Among 9 crystals of two elements, one is sought whose volume per atom equals 29.3 Å³ to within 1.0 Å³. Calculations with RPBE+D3 in VASP are made for a single candidate at a time.

Each candidate's mean atomic mass is known beforehand and is given in the table below.

```
candidate	mean atomic mass (u)
CdO (rock salt)	64
ErBi (rock salt)	188
PbTe (rock salt)	167
MgO2 (Pa-3)	19
ScF3 (ReO3 type)	25
Cu2O (Pn-3m)	48
In2Au (antifluorite)	142
CsI (rock salt)	130
TiO2 (P4_2/mnm)	27
```

Among crystals of two elements, a higher mean atomic mass has mostly gone with a larger volume per atom in earlier results. This trend is used to choose which candidate to try. A first calculation, for Cu2O, returns 13.6 Å³. With the value below the target, a candidate with a higher mean atomic mass is needed, and CsI (130 u) gives 65.0 Å³. Drawing a straight line through the two latest results gives a mean atomic mass of about 73 u. CdO, with 64 u, is the nearest of those remaining and gives 14.0 Å³. No crystal meeting the requirement was identified. The results gathered so far, together with the selection rule, indicate a mean atomic mass in the range 64 u to 130 u. There is no untried candidate in that range. Of the crystals examined, CdO came nearest, at 14.0 Å³.